**Adjusting biaxial strain in the (10-10) plane to reach a target mean nearest-neighbour distance in GaInSb2 (P3m1)**

Target for this search: a mean nearest-neighbour distance of 2.6720 Å for GaInSb2 (P3m1), within 0.0020 Å, set by choosing the biaxial strain in the (10-10) plane. The runs are done with PBEsol in VASP 6.6.1. Runs are possible only at the following settings: -3, -2, -1 and 0 %.

Starting at 0 %, the calculation gives 2.6983 Å.
So far the result is too high. It is known that stretching a crystal usually moves its atoms apart. Following this, the search moves to -2 % and obtains 2.6706 Å.
With this result inside the tolerance, no further runs are needed.